Exercise: at which strain along [100] under uniaxial stress does the mean nearest-neighbour distance of HfSiC2 (P-4m2) reach 1.979 Å, within 0.001 Å? We answer this with calculations using PBEsol in GPAW 26.7.0. A calculation is possible at -3, -2, -1 and 0 %, but at no other setting.

We start at 0 %. The result is 1.992 Å. The value so far is too high. We know that stretching a crystal usually moves its atoms apart. So the next setting is -1 %, on the side this points to. It gives 1.987 Å. Fit a straight line to the last two points. The target falls at about -2.6 %. So the next run is at -3 %. It gives 1.975 Å. A straight line through the last two runs reaches the target at about -2.3 %. The nearest setting available is -2 %. It gives 1.981 Å. The settings -3 % and -2 % are neighbours. The target 1.979 Å lies between their results, but neither result is within the tolerance. The closest is -2 %, with 1.981 Å. A straight line between the two results reaches the target at about -2.3 %.